The question here is at which share of S replaced by Se the lattice parameter b of ZrTiS6 (Pm) reaches 3.6453 Å, to within 0.0040 Å. We answer it with r2SCAN+D3(BJ) calculations in the unnamed code. Runs were not possible at arbitrary settings. We could use 0, 33.3, 50, 83.3 and 100 % and no others.

We begin at 50 % and obtain 3.5902 Å. We are below the target. To learn which way to go, we need a second run, and at 33.3 % it gives 3.5705 Å. Drawing a straight line through the last two results, we expect the target near 97 %. We take the closest setting we can, 100 %, and get 3.6558 Å. With the target between the values found at 50 % and 100 %, 83.3 % is a sensible next choice, as it lies between them. It yields 3.6364 Å. The target of 3.6453 Å falls between the results of the neighbouring settings 83.3 % and 100 %. Because neither result is within the tolerance and there is nothing in between to try, the search ends here. The closest result, 3.6364 Å, comes from 83.3 %. A straight-line estimate between the two gives about 91 %.

Here are the same runs again as a table, in the order in which they were made.

\begin{tabular}{lr}
\hline
share replaced (\%) & b (Å) \\
\hline
50 & 3.5902 \\
33.3 & 3.5705 \\
100 & 3.6558 \\
83.3 & 3.6364 \\
\hline
\end{tabular}